## Band gap of BN (wurtzite) as a function of biaxial strain in the (10-10) plane

Calculations with r2SCAN in VASP 6.6.1 are used to find a suitable biaxial strain in the (10-10) plane for BN (wurtzite). The target is a band gap of 5.650 eV. The tolerance is 0.010 eV. Only the settings -3.6, -2.4, -1.2 and 0 % are available for runs.

The first run is at 0 %. It gives 5.722 eV.

An extreme setting was used first. Its result is too high. This leaves the settings on one side only. The workflow selects -1.2 % from them and obtains 5.655 eV. The target of 5.650 eV is reached within the tolerance. The search stops after two runs.